Here we search 10 crystals that contain aluminium for a minimum direct gap of 0.662 eV, to within 0.050 eV. Each candidate is calculated in turn with revPBE+D3(BJ), using Quantum ESPRESSO. Before these calculations, the crystal structures were relaxed with PBE. For every candidate, the mean atomic mass is known in advance, as the table shows.

| candidate | structure | mean atomic mass (u) |
|---|---|---|
| AlGa2In2N5 | C222_1 | 46.6 |
| GaAlSb2 | R3m | 85.1 |
| GaAlAs2 | P-4m2 | 61.6 |
| GaAlN2 | P-4m2 | 31.2 |
| AlInO3 | R-3c | 38.0 |
| GaAlP2 | R3m | 39.7 |
| AlGa6As5P2 | Cm | 63.0 |
| GaAlAs2 | R3m | 61.6 |
| Al2AsP | P2_13 | 40.0 |
| Al3Ga4As7 | R3m | 63.2 |

In earlier results for crystals that contain aluminium, a smaller minimum direct gap mostly came with a higher mean atomic mass, so the mean atomic mass serves as a guide.

1. The first candidate is Al2AsP, with a minimum direct gap of 0.725 eV.
2. The result is above the target. Moving to a higher mean atomic mass, we try AlGa2In2N5 (46.6 u), which gives 0.722 eV.
3. That is too high, so a crystal with a higher mean atomic mass is next: GaAlAs2 (R3m), whose mean atomic mass is 61.6 u. It gives 0.754 eV.
4. Contrary to the rule of thumb, GaAlAs2 (R3m) moved the result away from the target. Other factors besides mean atomic mass are at work, so the search continues. With the value above the target, AlGa6As5P2 is tried next for its higher mean atomic mass of 63.0 u. The result is 0.788 eV.
5. The value for AlGa6As5P2 drifted away from the target despite its mean atomic mass. So mean atomic mass is not all that matters, and the search carries on. Next, Al3Ga4As7 was chosen for its higher mean atomic mass of 63.2 u, since the previous value was too high. It yields 0.684 eV.

That is a match, which ends the search after five runs.